This entry tracks the search for the biaxial strain in the (0001) plane that brings the volume per atom of Ge7Sn (P3m1) to 26.09 Å³, within 0.09 Å³, using SevenNet-l3i5 calculations in SevenNet. The available runs cover -3, -1.5, 0, +1.5 and +3 %, and nothing in between or beyond.

The search begins at 0 %, with a result of 25.15 Å³. So far the result is too low. We know that stretching a crystal usually gives it more volume, so the search moves to +1.5 %. That run gives 25.59 Å³. Going by a straight line through the last two runs, the target should be at about +3.2 %. Running at the nearest setting, +3 %, gives 26.03 Å³. It is within the tolerance, so the search is done after three runs.